This entry tracks a search over biaxial strain in the plane normal to [111] for BeTe (zinc blende). The target is a volume per atom of 22.88 Å³ within 0.06 Å³, and each run uses PBEsol in the unnamed code. Only -2.5, -2.08, -1.67, -1.25, -0.83, -0.42, 0, +0.42, +0.83, +1.25, +2.08 and +2.5 % are available as settings for the runs.

First run at +1.25 %: 22.44 Å³. Because stretching a crystal usually gives it more volume, a value that is too low means stepping toward +2.08 %. Result: 22.74 Å³. Drawing a straight line through the two latest results puts the target at about +2.47 %, so +2.5 % is used as the nearest available setting. Result: 22.89 Å³. Close enough to 22.88 Å³. Done after three runs.